## Search over strain along [110] under uniaxial stress for a target minimum direct gap in ZnSe2 (Pa-3)

Using VASP with PBEsol, we look for the strain along [110] under uniaxial stress at which the minimum direct gap of ZnSe2 (Pa-3) comes to 0.72 eV, to within 0.01 eV. Runs are possible only at -3, -2, -1 and 0 %.

The search begins at 0 %, with a result of 0.83 eV. Too high: that was the outcome of the first run, made at the end of the available range. With the search now confined to one side, -1 % is tried next and gives 0.78 eV.

Following a straight line through the last two runs leads to about -2.2 %. At -2 %, nearest to that, the result is 0.74 eV. Not yet far enough. At -3 %, further along, the value is 0.69 eV. Between -3 % and -2 % lies the target, 0.72 eV, but neither of these neighbouring settings comes within the tolerance. -2 % gives the closest result, 0.74 eV. Interpolating linearly between the two results gives an estimate of about -2.4 %.